The runs below search 15 crystals of three elements for one whose band gap is 2.134 eV, allowing 0.200 eV either way. Each run covers one candidate and uses mBJ in VASP. All crystal structures in this set come from an earlier relaxation with r2SCAN. The search uses the mean atomic mass of each candidate, already known and given in this table.

<table>
<tr><th>candidate</th><th>structure</th><th>mean atomic mass (u)</th></tr>
<tr><td>Zr3N2O3</td><td>Cmc2_1</td><td>43.7</td></tr>
<tr><td>KZnF3</td><td>cubic perovskite</td><td>32.3</td></tr>
<tr><td>Y2Si2O7</td><td>C2/m</td><td>31.5</td></tr>
<tr><td>CdPbS2</td><td>P3m1</td><td>95.9</td></tr>
<tr><td>GaCuSe2</td><td>I-42d</td><td>72.8</td></tr>
<tr><td>TiCoSb</td><td>half-Heusler</td><td>76.2</td></tr>
<tr><td>Sc3AlN4</td><td>P2/m</td><td>27.2</td></tr>
<tr><td>AlInO3</td><td>R3m</td><td>38.0</td></tr>
<tr><td>GaInP2</td><td>P3m1</td><td>61.6</td></tr>
<tr><td>Cd2Pb3Te5</td><td>C2/m</td><td>148.4</td></tr>
<tr><td>ZnHgS2</td><td>Pmc2_1</td><td>82.5</td></tr>
<tr><td>MgZnO2</td><td>I-42d</td><td>30.4</td></tr>
<tr><td>Sc2Si2O7</td><td>Fd-3m</td><td>23.5</td></tr>
<tr><td>Al4P3N</td><td>R3m</td><td>26.9</td></tr>
<tr><td>ZnCO3</td><td>R-3c</td><td>25.1</td></tr>
</table>

Among crystals of three elements, earlier results suggest that the band gap mostly falls as the mean atomic mass rises. The search uses this to choose the next candidate. For the first candidate, Cd2Pb3Te5, the calculation gives 0.383 eV. The last result is too low, so a crystal with a lower mean atomic mass is next: CdPbS2, whose mean atomic mass is 95.9 u. It gives 2.193 eV. This crystal meets the target of 2.134 eV, which ends the search.